**Matching a chosen effective hole mass within crystals of space group Imm2**

The question is which of 8 crystals of space group Imm2 has an effective hole mass of 0.332 mₑ, to within 0.020 mₑ. The effective hole mass is calculated for one candidate at a time with TPSS in VASP 6.6.1. Earlier calculations give the following values of band gap for the candidates.

| candidate | band gap (eV) |
|---|---|
| Zn3Te2Se | 1.233 |
| Mg3Te2Se | 2.333 |
| Ga3As2P | 0.860 |
| Cd3Te2Se | 0.668 |
| SiGe2SnO8 | 1.628 |
| Al3P2N | 0.428 |
| Al3AsP2 | 1.544 |
| Al3As2P | 1.513 |

As a guide: in earlier results for crystals of space group Imm2, a larger band gap usually came with a larger effective hole mass.

A first run on Cd3Te2Se returns an effective hole mass of 0.171 mₑ.

The value falls short, so we pick Zn3Te2Se, with a larger band gap of 1.233 eV. Result: 0.219 mₑ.

Below target, hence a candidate with a larger band gap: Al3AsP2, with 1.544 eV, giving 0.366 mₑ.

On a straight line through the last two results, the target would lie at a band gap of roughly 1.472 eV. Among the remaining candidates Al3As2P comes closest, with 1.513 eV. It gives 0.330 mₑ.

That matches the target of 0.332 mₑ. Search closed after four runs.